## Which of the films that contain strontium has the wanted surface energy: work so far

Among 13 films that contain strontium, we want one with a surface energy of 1.528 J/m², accepting a deviation of up to 0.030 J/m². The candidates are run one by one with r2SCAN in VASP 6.6.1.

Previous calculations supply the mean nearest-neighbour distance of each candidate. They are summarised in the following table.

```
candidate       crystal structure    film  mean nearest-neighbour distance (Å)
SrCa3(111)             Cu3Au type  12.9 Å                                 3.95
Sr2PdO3(010)                 Immm   7.9 Å                                 2.17
SrZrO3(001)                  Pnma  11.5 Å                                 2.12
BaSrF4(100)                P4/nmm   6.3 Å                                 2.52
Sr2MgWO6(100)                I4/m   8.3 Å                                 1.99
Sr4CoCuN4(100)               C2/m  12.4 Å                                 2.09
SrAlSi(11-20)               P-6m2   8.5 Å                                 2.73
Sr3As4(010)                  Fdd2  13.3 Å                                 2.77
SrAl4(100)                 I4/mmm   6.6 Å                                 2.82
SrCu2Sb2(100)              P4/nmm   9.0 Å                                 2.73
SrSnP(110)                 P4/nmm   9.2 Å                                 2.65
Sr2VO4(001)                I4/mmm   6.3 Å                                 2.14
SrPd2Ge2(100)              I4/mmm   8.7 Å                                 2.62
```

Earlier results for films that contain strontium show that those with a larger mean nearest-neighbour distance mostly have a lower surface energy. We use this to guide the choice of candidates.

1. The first candidate is SrSnP(110), and its surface energy comes out as 0.422 J/m².
2. This falls short of the target. A candidate with a smaller mean nearest-neighbour distance is needed, and Sr4CoCuN4(100), with a mean nearest-neighbour distance of 2.09 Å, gives 0.709 J/m².
3. The result is below the target, which points to a crystal with a smaller mean nearest-neighbour distance. Next is Sr2MgWO6(100) (1.99 Å), giving 1.517 J/m².

That matches the target of 1.528 J/m² within the tolerance, and the search ends after three runs.